For YOF (P4/nmm), we look for the thickness of a film with (100) faces at which the electron affinity comes to 1.28 eV, allowing a deviation of 0.01 eV. Each run uses HSE06@PBE in GPAW. Before these calculations, all structures were relaxed with a different method, r2SCAN. Calculations are available only at the following settings: 3.8, 5.7, 7.6 and 9.5 Å.

We begin at 5.7 Å and obtain 1.13 eV. This is too low. With one point we cannot tell which way to go, so a second run is made at 7.6 Å. It gives 1.10 eV. The last step took us away from the target. At 3.8 Å, on the other side, the result is 1.27 eV. We have reached the target of 1.28 eV within the tolerance, so we stop.